Which of 10 phosphorus-doped crystals reaches a substitution energy of 5.792 eV, within 0.200 eV? To answer this, I computed the substitution energy of one candidate at a time with MACE-MPA-0 in MACE. From earlier calculations, I compiled the change in volume per atom of all candidates, as listed below.

```
candidate	crystal structure	defect	change in volume (%)
Hf4C3N	Pm-3m	P-doped, cell of 32 atoms	2.2
PbS	I4/mmm	P-doped, −0.5% biaxial strain in the (001) plane, cell of 32 atoms	-0.1
Ti4C3N	R-3m	P-doped, cell of 32 atoms	3.2
TiSiGeSnO8	Imm2	P-doped, cell of 36 atoms	5.1
MgZnSe2	P3m1	P-doped, −0.8% biaxial strain in the (0001) plane, cell of 36 atoms	0.0
TiTaC2	R-3m	P-doped, cell of 28 atoms	2.8
Ba2TiNbO6	P4/mmm	P-doped, cell of 40 atoms	3.7
Ca2SnO4	Pbam	P-doped, cell of 28 atoms	5.2
BeTe	zinc blende	P-doped, cell of 54 atoms	-0.9
GePb	zinc blende	P-doped, cell of 32 atoms	-0.5
```

Within phosphorus-doped crystals, earlier calculations show that the substitution energy mostly rises together with the change in volume per atom, such that a larger change in volume per atom means a higher substitution energy. The search followed this trend. My first calculation was for P-doped PbS, giving 1.640 eV. This is too low, so I turned to a crystal with a larger change in volume per atom: P-doped Ti4C3N, whose change in volume per atom is 3.2 %. It gave 2.805 eV. With the result too low, I selected P-doped TiSiGeSnO8, which has a larger change in volume per atom of 5.1 %. It yielded 6.886 eV. The result lies above the target, which calls for a smaller change in volume per atom. I took P-doped Ba2TiNbO6, at 3.7 %, and its calculation gave 5.976 eV. With this result inside the tolerance, I identified this crystal as the one sought.